For InAgO2 (R-3m), a density of 4.71 g/cm³ is targeted, with a tolerance of 0.10 g/cm³. The share of O replaced by S is varied, and each setting is calculated with SevenNet-l3i5 in SevenNet 0.13.0. The search is restricted to 0, 25, 50, 75 and 100 %, since runs are possible at these settings alone.

Starting at 75 %, the calculation returns 5.53 g/cm³. This value is too high. A single run does not show which way to go, so a second run is made at 50 %. It gives 6.13 g/cm³. The search must go the other way. The run at 100 % gives 4.76 g/cm³. The result meets the target of 4.71 g/cm³ within the tolerance. No further run is needed, and the search ends after three runs.